# Crystals of space group Immm with a given band gap

Among 13 crystals of space group Immm, one with a band gap of 1.485 eV within 0.200 eV is sought. HSE06 calculations in VASP 6.6.1 treat one candidate at a time. Structures used here come from an earlier relaxation with PBEsol.

The candidates and their mean atomic masses, known in advance:

```
candidate  mean atomic mass (u)
Hf3SiO8                   57.63
Mg2SnSe3                  67.37
Mg2FeNiF8                 26.26
Sc2TaNbO8                 40.98
Hf2SN2                    83.41
Mg3ZnF8                   24.19
BaMg2O3                   38.99
Mg2SnS3                   43.92
Hf2SeN2                   92.79
Pb3Se2S                  135.27
Ca2MgS3                   33.44
Hf2TeN2                  102.52
Ge2PbSe3                  98.23
```

Within crystals of space group Immm, earlier data link a higher mean atomic mass with a smaller band gap in most cases. This guides the choice, and the rule is not applied beyond crystals of space group Immm.

The first candidate is Mg3ZnF8, with a band gap of 8.005 eV. This is too high, so a crystal with a higher mean atomic mass is next: Pb3Se2S, with 135.27 u. It gives 0.719 eV. The next candidate, Hf2TeN2, has a lower mean atomic mass of 102.52 u and gives 1.490 eV. The search stops here, since this crystal meets the target. Total: three runs.